The search looks among 9 crystals that contain aluminium for one with an effective hole mass of 0.682 mₑ, within 0.050 mₑ. Candidates are calculated one by one with PBEsol in ABINIT. For each candidate, the minimum direct gap is known from earlier calculations:

```
candidate	structure	minimum direct gap (eV)
AlGa3O6	R3	3.6
BaZrAl2O6	R32	3.1
GaAlAs2	I-42d	1.2
CaZrAl2O6	P4/mmm	2.4
HfTiAl4O10	Amm2	3.3
AlBN2	P3m1	4.9
ScAlInN3	P3m1	2.2
YAl3N4	P-43m	3.1
AlGa5As2P4	P3m1	0.9
```

Among crystals that contain aluminium, a larger minimum direct gap has mostly gone with a larger effective hole mass in earlier results. The search uses this to pick the next candidate.

1. AlBN2 comes first and gives an effective hole mass of 0.834 mₑ.
2. With the value too high, the next candidate is AlGa3O6, with a smaller minimum direct gap (3.6 eV). It yields 1.466 mₑ.
3. With AlGa3O6, the result moves the wrong way despite the rule of thumb, so the minimum direct gap does not explain everything. The search proceeds. Since the value is above the target, GaAlAs2 is chosen for its smaller minimum direct gap of 1.2 eV. Its result is 0.159 mₑ.
4. A straight line through the last two points suggests a minimum direct gap of about 2.2 eV, so ScAlInN3, with 2.2 eV, is next. It gives 0.699 mₑ.

The search ends with this crystal, which meets the target of 0.682 mₑ after four runs.